Goal: a minimum optical phonon frequency of 201 cm⁻¹ for ZnSe (zinc blende), within 1 cm⁻¹, by adjusting the biaxial strain in the (111) plane. All runs use PBE in VASP. Runs are possible at -2, -1, +1 and +2 %, and at no settings outside this list.

At +1 %, the first calculation yields 188 cm⁻¹.

That is too low, and one run does not tell me which way to go, so I make a second run at +2 %. It gives 182 cm⁻¹.

The straight line through the last two results crosses the target at about −1.2 %. At the nearest setting, −1 %, I get 197 cm⁻¹.

A linear estimate from the last two runs puts the target near −1.8 %, so I run at −2 %, the closest setting available. It gives 201 cm⁻¹.

With that, the target is met and no further runs are needed.